We seek the pressure at which TaVCo6 (P-6m2) has a mean nearest-neighbour distance of 2.4042 Å, to within 0.0020 Å. The answer comes from PBEsol calculations run in VASP 6.6.1. Calculations are available only at 0, 4, 8 and 12 GPa.

The search begins at 0 GPa, which yields 2.4355 Å.

So far the value is too high. The relevant fact is that pressure usually brings the atoms closer together. Accordingly, 4 GPa is tried next. Its result is 2.4246 Å.

Drawing a straight line through the two latest points places the target near 11.5 GPa. The run is made at 12 GPa, the nearest available setting, and gives 2.4049 Å.

This lies within the tolerance of the target, and the search ends.